### Finding the right share of Te replaced by Se for the volume per atom of BiSbTe3 (R3m)

You wanted to know what share of Te replaced by Se brings the volume per atom of BiSbTe3 (R3m) to 27.913 Å³, give or take 0.300 Å³. I ran PBE+D3(BJ) calculations in the unnamed plane-wave code to find out. The calculations can only be run at 0, 33.3, 66.7 and 100 %.

At 66.7 %, the starting point, the result was 28.873 Å³.
Since the result is above the target and one run says nothing about the direction, I ran a second calculation at 0 %, which came to 32.562 Å³.
That step went the wrong way, so the next run was at 100 %, on the other side. It gave 27.185 Å³.
So the search ends without a match. The target, 27.913 Å³, falls between the results for the neighbouring settings 66.7 % and 100 %, and neither is within the tolerance. The closest result is 27.185 Å³, for 100 %. On a straight line between the two, the target would be met at about 86 %.